# Picking a crystal from films that contain indium to match a set surface energy

Question: which of these 14 films that contain indium reaches a surface energy of 0.47 J/m², within 0.03 J/m²? I answer it by calculating candidates one by one with MACE-MPA-0 in MACE.

Here is the mean nearest-neighbour distance of each candidate as known from earlier calculations.

```
candidate,crystal structure,film,mean nearest-neighbour distance (Å)
Al3InAs4(100),I4/mmm,13.4 Å,2.606
AlInSbN(11-20),P3m1,3.9 Å,2.083
ScAl2InN4(110),Imma,8.7 Å,2.074
InSn(110),P4/mmm,9.4 Å,3.257
In2NiCu2Au(11-20),P3m1,8.8 Å,2.626
AlGa2In2P5(11-20),R3m,6.0 Å,2.398
GaInSbN(11-20),P3m1,7.7 Å,2.160
AlIn2As3(11-20),P3m1,8.5 Å,2.558
In5Sb2As3(100),Imm2,6.8 Å,2.685
Ga4InAs5(11-20),R3m,4.1 Å,2.460
YAl2InN4(11-20),P3m1,8.5 Å,1.948
AlInO3(11-20),R3c,5.2 Å,1.926
AlIn2Sb3(100),I-4m2,9.2 Å,2.764
Sc2GaInO6(10-10),P-3m1,8.7 Å,2.046
```

Among films that contain indium, a larger mean nearest-neighbour distance has mostly gone with a lower surface energy in earlier results, and this guides my choice.

I start with Al3InAs4(100), whose surface energy comes out as 0.25 J/m².

To bring the value up I need a smaller mean nearest-neighbour distance, so I calculate AlGa2In2P5(11-20) (2.398 Å) and find 0.63 J/m².

A straight line through the last two results puts the target at a mean nearest-neighbour distance of about 2.486 Å. Of the crystals left, Ga4InAs5(11-20) comes nearest (2.460 Å), and it gives 0.47 J/m².

This is the crystal I was looking for, found after three runs.